Our goal is a formation energy of -2.064 eV/atom, within 0.090 eV/atom, and the candidates are 9 crystals that contain lead. Each is calculated separately with PBEsol using SIESTA.

The mean nearest-neighbour distance of every candidate is already known from earlier calculations, as the following table shows.

```
candidate    structure  mean nearest-neighbour distance (Å)
TaPbTe3       P6_3/mmc                               2.9450
CuSn2Pb2          Ccc2                               2.8177
Pb2SeS            Pmmn                               2.9829
Ti2Pb2O5        P4/mmm                               2.1298
Zr2SnPb3O9          Cm                               2.1260
NiAuPb4           I422                               2.9327
Y3PbS4           Pm-3m                               2.7944
NaPb3       Cu3Au type                               3.4427
Sn3Pb            I-42d                               3.0474
```

Since earlier results for crystals that contain lead show that a larger mean nearest-neighbour distance mostly goes with a higher formation energy, the mean nearest-neighbour distance of each candidate serves as a guide in choosing which one to try.

The first candidate is TaPbTe3, and its formation energy comes out as -0.062 eV/atom. Being above the target, the result points toward a smaller mean nearest-neighbour distance, so we calculate Ti2Pb2O5 (2.1298 Å) and find -2.219 eV/atom. Because the last value is too low, the next candidate should have a larger mean nearest-neighbour distance. Y3PbS4, at 2.7944 Å, is chosen and yields -1.728 eV/atom. The results gathered so far, read alongside the rule that steered the search, point to a mean nearest-neighbour distance somewhere between 2.1298 Å and 2.7944 Å for the crystal we are looking for. None of the remaining candidates lies in that range, so the search stops here. Of all the crystals computed, Ti2Pb2O5 came nearest, at -2.219 eV/atom.